Task: among 12 crystals of space group P4/mmm, find one with a formation energy of -0.98 eV/atom ± 0.10 eV/atom. Candidates are calculated one by one with PBEsol in VASP 6.6.1. From earlier calculations, the mean nearest-neighbour distance is available for every candidate. These values are tabulated below.

```
candidate  mean nearest-neighbour distance (Å)
K3TaNb2O9                               2.1574
RbNaMg2F6                               2.1371
VAu3                                    2.7633
Ce2TiAlO6                               2.0436
SrFeCO2                                 2.0544
La2TiGaO6                               2.0960
CdHgS2                                  2.7177
TlSbTe2                                 3.2768
Al2PtRh                                 2.6059
HfSnO4                                  2.1870
Sr6CSN2                                 2.6758
HfCo2W                                  2.6113
```

In earlier results for crystals of space group P4/mmm, the formation energy is mostly higher where the mean nearest-neighbour distance is larger. This was taken as a guide for the search among crystals of space group P4/mmm.

For TlSbTe2, taken first, the formation energy is found to be 0.06 eV/atom.

The value exceeds the target. A smaller mean nearest-neighbour distance is chosen, that of VAu3 (2.7633 Å), giving -0.04 eV/atom.

This is too high, so a crystal with a smaller mean nearest-neighbour distance is taken next: Al2PtRh, with 2.6059 Å. It gives -1.01 eV/atom.

This matches the target within the tolerance, and the search ends with this crystal.